# Target minimum direct gap of TiSnTeSe2S (single layer) and the corresponding biaxial strain in its plane

At what biaxial strain in its plane does TiSnTeSe2S (single layer) have a minimum direct gap of 0.307 eV, within 0.002 eV? This is determined by calculation, using rSCAN in VASP. Before these calculations, all structures had been relaxed using PBE. Only the settings 0, +0.5, +1 and +2 % are available for calculation.

The first run, at 0 %, gives 0.317 eV.

Because the first setting was at the edge of the range and its value was too high, the remaining settings all lie in one direction. +1 % follows and returns 0.306 eV.

The result is within tolerance of the target of 0.307 eV, and the search closes here.

Interpolation between the runs suggests that 0.307 eV exactly corresponds to about +0.909 %.